**Screening crystals that contain titanium by density**

The task is to find, among 14 crystals that contain titanium, a crystal with a density of 6.534 g/cm³, to within 0.300 g/cm³. Each candidate is calculated separately with PBEsol in the unnamed plane-wave code. The following table gives the known mean atomic mass for each candidate.

```
candidate,mean atomic mass (u)
TiTaSi (P4/nmm),85.6
TiWC2 (Pmm2),63.9
Sr2TiFeO6 (P4/mmm),37.5
TiCuRuW (P4mm),99.1
SrTiO3 (R-3),36.7
BaTiO3 (P6_3/mmc),46.6
TiF2 (fluorite),28.6
TiCu2 (Cmcm),58.3
TiAl (NiAs type),37.4
CsRbTi4P2C2 (I4mm),49.6
TiSiN (I4_1md),30.0
TiWMoC2 (R3m),70.3
Ti3Ag2P6TeO24 (R3),29.4
Ti6Ta (I4/mmm),66.9
```

Among crystals that contain titanium, a higher mean atomic mass has mostly gone with a higher density in earlier results. The search uses this to choose candidates.

We start with TiTaSi and obtain a density of 8.770 g/cm³. This is too high, so the next candidate has a lower mean atomic mass: Ti6Ta, with 66.9 u. It gives 6.664 g/cm³. This crystal is the one that was looked for, and the search ends.